The aim is to find the strain along [111] under uniaxial stress at which the c-axis lattice thermal conductivity at 300 K of LiZnN (half-Heusler) reaches 15.9 W/(m K), within 0.1 W/(m K). This is determined by a series of PBEsol calculations in VASP. Calculations are available only at the following settings: -1, -0.5, +0.5 and +1 %.

The search begins at +0.5 %, where the result is 15.0 W/(m K). This is below the target, and a single run does not show in which direction to move. A second run is therefore made at -1 %, giving 16.1 W/(m K). According to a linear estimate based on the last two runs, the target should be met at about -0.73 %. At -0.5 %, the nearest setting that can be used, the result is 15.9 W/(m K). With this result inside the tolerance, the search is complete after three runs.